To find the biaxial strain in the (001) plane that brings the mean nearest-neighbour distance of BP (zinc blende) to 1.995 Å within 0.001 Å, runs with GFN1-xTB in tblite 0.8.0 are made at several settings. Runs could be performed at 0, +0.75, +1.5 and +2.25 % and at no other settings.

At +2.25 %, the first run yields 2.002 Å.

Here the value was too high, and stretching a crystal usually moves its atoms apart. The next setting chosen on that basis was +0.75 %, giving 1.988 Å.

A straight line through the last two runs reaches the target at about +1.50 %. The nearest available setting is +1.5 %, which gives 1.995 Å.

Since this is within the tolerance of the target value, the search was complete after three runs.